At what pressure is the maximum zone-centre phonon frequency without LO shift of In2AsP (P-4m2) equal to 326.3 cm⁻¹, within 2.0 cm⁻¹? PBEsol calculations in CP2K give the answer. Runs are possible only at the following settings: 0, 1, 2 and 4 GPa.

Starting at 0 GPa gives 293.4 cm⁻¹. Starting at the extreme setting left a value that is too low. Every remaining setting lies on one side. The next run uses 2 GPa and gives 312.0 cm⁻¹. A straight line through the last two runs reaches the target at about 3.5 GPa. The nearest available setting is 4 GPa, which gives 325.0 cm⁻¹. That result is close enough to 326.3 cm⁻¹. The search stops after three runs.